## Finding the strain along [11-20] under uniaxial stress at which ZnAlGaO4 (R3m) reaches a target transverse strain

The aim of this search is to find the strain along [11-20] under uniaxial stress at which the transverse strain of ZnAlGaO4 (R3m) reaches 0.644 %, within 0.100 %. Each setting is checked by a calculation with PET-OMat-S in UPET 0.3.1. No runs can be made between the listed settings, which are -3, -1.5, +1.5 and +3 %.

At -3 %, the starting point, the result is 1.184 %. It is known that a crystal that is stretched in one direction usually shrinks across it. With the value so far too high, the workflow continues on the side this indicates and calculates +1.5 %, which yields -0.557 %. A straight line through the last two runs reaches the target at about -1.6 %. The nearest available setting is -1.5 %, which gives 0.579 %. Since the result falls inside the tolerance, the search is complete after three runs.